Among 11 films with (100) faces, we look for an ionisation energy of 5.880 eV, with a tolerance of 0.080 eV. The ionisation energy is calculated with r2SCAN in VASP 6.6.1, one crystal after another.

The mean nearest-neighbour distance of each candidate is known from previous calculations and is given in the table.

```json
[
  {"candidate": "AlGa2P3(100)", "crystal structure": "C2", "film": "17.3 Å", "mean nearest-neighbour distance (Å)": 2.35},
  {"candidate": "AlGa2Sb2As(100)", "crystal structure": "Imm2", "film": "4.3 Å", "mean nearest-neighbour distance (Å)": 2.51},
  {"candidate": "HfTiO4(100)", "crystal structure": "Pmma", "film": "7.8 Å", "mean nearest-neighbour distance (Å)": 1.92},
  {"candidate": "Bi2O3(100)", "crystal structure": "P2_1/c", "film": "10.8 Å", "mean nearest-neighbour distance (Å)": 2.16},
  {"candidate": "CdHg4Te5(100)", "crystal structure": "I-4m2", "film": "9.2 Å", "mean nearest-neighbour distance (Å)": 2.78},
  {"candidate": "Al2InSbAs2(100)", "crystal structure": "Imm2", "film": "10.5 Å", "mean nearest-neighbour distance (Å)": 2.51},
  {"candidate": "ZrO2(100)", "crystal structure": "C2/m", "film": "19.0 Å", "mean nearest-neighbour distance (Å)": 2.01},
  {"candidate": "Al2Ga3As5(100)", "crystal structure": "I-4m2", "film": "4.0 Å", "mean nearest-neighbour distance (Å)": 2.39},
  {"candidate": "NaSbO3(100)", "crystal structure": "Pnma", "film": "8.2 Å", "mean nearest-neighbour distance (Å)": 2.00},
  {"candidate": "Li2GePbS4(100)", "crystal structure": "I-42m", "film": "9.7 Å", "mean nearest-neighbour distance (Å)": 2.37},
  {"candidate": "NaNO2(100)", "crystal structure": "Imm2", "film": "7.1 Å", "mean nearest-neighbour distance (Å)": 1.53}
]
```

In earlier results for films with (100) faces, a larger mean nearest-neighbour distance usually came with a lower ionisation energy. The search makes use of this.

First we calculate AlGa2P3(100) and obtain 5.667 eV. This is too low, so we go to a crystal with a smaller mean nearest-neighbour distance: Bi2O3(100), whose mean nearest-neighbour distance is 2.16 Å. It gives 4.663 eV. The result for Bi2O3(100) moved away from the target, against the rule of thumb. So the mean nearest-neighbour distance is not all that counts. We continue the search. We need a higher value, so we choose NaNO2(100) with its smaller mean nearest-neighbour distance of 1.53 Å. It gives 5.848 eV. The search ends here, since this crystal is the one sought.